# Search over biaxial strain in the (100) plane for a specified in-plane stress of ZrTiSi4 (C2/m)

Target for this series: an in-plane stress of 2.0 GPa for ZrTiSi4 (C2/m), within 0.5 GPa, by adjusting the biaxial strain in the (100) plane. Calculations are done with PET-MAD-S 1.6 in UPET 0.3.1. Only the settings -1.6, -0.8, +0.8 and +1.6 % were available for the calculations.

The initial run at -1.6 % returned -5.0 GPa. The present result is too low, and because more stretching needs more tensile stress, the appropriate side of the range is clear. The next run, at +0.8 %, returned 2.2 GPa. The target is thus met within the tolerance, and the search concludes. For a result of exactly 2.0 GPa, interpolation between the runs indicates about +0.733 %.